**The biaxial strain in the (0001) plane at which WMoTe3S (P3m1) reaches a given density**

To find the biaxial strain in the (0001) plane at which WMoTe3S (P3m1) has a density of 8.148 g/cm³ (within 0.030 g/cm³), calculations were run with rev-vdW-DF2 using VASP 6.6.1. Calculations exist at -2, -1, 0, +1 and +2 %. Settings in between were not run.

The first run, at -2 %, gives 8.521 g/cm³. At this point the value is too high. The search continues on the side given by the fact that stretching a crystal usually lowers its density, which leads to 0 % and a result of 8.261 g/cm³. Drawing a straight line through the last two results puts the target near +0.9 %. The closest setting that can be used is +1 %, and it gives 8.141 g/cm³. The result is within the tolerance, so the search stops here.